Using r2SCAN in VASP, we look for the biaxial strain in the (100) plane at which the density of Cu2HgSiTe3Se (Cm) equals 6.292 g/cm³ to within 0.010 g/cm³. For this question the available settings are 0, +1, +2 and +3 %. Intermediate values cannot be run.

We start at 0 % and obtain 6.376 g/cm³. The result so far is too high, and stretching a crystal usually lowers its density. On that basis the search continues with +1 %, which returns 6.291 g/cm³. This is within the tolerance, so the search ends here. For reference, interpolating between runs gives about +0.99 % as the setting for exactly 6.292 g/cm³.